Screening crystals of space group P-6m2 for a set value of formation energy

This report tracks a search among 9 crystals of space group P-6m2 for a formation energy of -2.28 eV/atom within 0.09 eV/atom, using r2SCAN in VASP 6.6.1, one candidate per run. The mean nearest-neighbour distance of each candidate is known from earlier calculations:

```json
[
  {"candidate": "Al3Cu12Sn", "mean nearest-neighbour distance (Å)": 2.560},
  {"candidate": "TaSbS2", "mean nearest-neighbour distance (Å)": 2.544},
  {"candidate": "MgZnO2", "mean nearest-neighbour distance (Å)": 2.004},
  {"candidate": "InCu3AuBi", "mean nearest-neighbour distance (Å)": 2.604},
  {"candidate": "Al6CoAg", "mean nearest-neighbour distance (Å)": 2.469},
  {"candidate": "Pd8SiPb3", "mean nearest-neighbour distance (Å)": 2.628},
  {"candidate": "Y4As2Te3", "mean nearest-neighbour distance (Å)": 2.997},
  {"candidate": "RbSrCO3F", "mean nearest-neighbour distance (Å)": 1.851},
  {"candidate": "ZnIn2SiO6", "mean nearest-neighbour distance (Å)": 1.899}
]
```

Among crystals of space group P-6m2, a larger mean nearest-neighbour distance has mostly gone with a higher formation energy in earlier results, and the choice follows this.

Run 1, TaSbS2: -0.84 eV/atom. Above target. The next candidate, MgZnO2, has a smaller mean nearest-neighbour distance of 2.004 Å and gives -2.29 eV/atom. That matches the target of -2.28 eV/atom, so this crystal is the one sought. The search ends after two runs.